This memo records a search for the strain along [0001] under uniaxial stress at which CdHgTeS (P3m1) reaches a density of 6.689 g/cm³, give or take 0.004 g/cm³. All runs use AM05 in SIESTA. For this check, calculations are possible at -1.2, 0, +1.2 and +2.4 % only, and I cannot add intermediate settings.

A first calculation at 0 % yields 6.660 g/cm³. Status: the value is too low. From physics, stretching a crystal usually lowers its density. I therefore ran −1.2 % next, which returned 6.686 g/cm³. That is within tolerance, so I stopped there.